Target for GaTe (single layer): a mean nearest-neighbour distance of 2.5632 Å, within 0.0010 Å. I vary the biaxial strain in its plane and calculate each setting with PBEsol in CP2K 2026.2. I can only run the calculations at -1, 0, +1 and +2 %.

At +1 % the first run gives 2.5704 Å. Stretching a crystal usually moves its atoms apart. With the current value too high, that points me to 0 %, and the run there gives 2.5638 Å. That is within the tolerance, so I stop here after two runs.